The question is at which pressure the density of InPd (CsCl type) reaches 10.540 g/cm³, to within 0.050 g/cm³. We answer it by calculation with PBE in ABINIT. It is worth stating the constraint explicitly: the only settings available for runs are 0, 3, 6 and 9 GPa.

We begin at 3 GPa and obtain 10.399 g/cm³. The value so far is too low. Since pressure raises the density, the next setting should lie on the side this indicates, and so we take 9 GPa, which gives 10.838 g/cm³.

From a linear estimate based on the last two runs, the target should lie near 4.9 GPa. The run at 6 GPa, as close as the settings allow, gives 10.628 g/cm³. No setting delivers a result within the tolerance. The target of 10.540 g/cm³ is bracketed by the adjacent settings 3 GPa and 6 GPa, but neither one is close enough. We therefore report 6 GPa, with 10.628 g/cm³, as the nearest, and note that a linear estimate puts the target at about 4.8 GPa.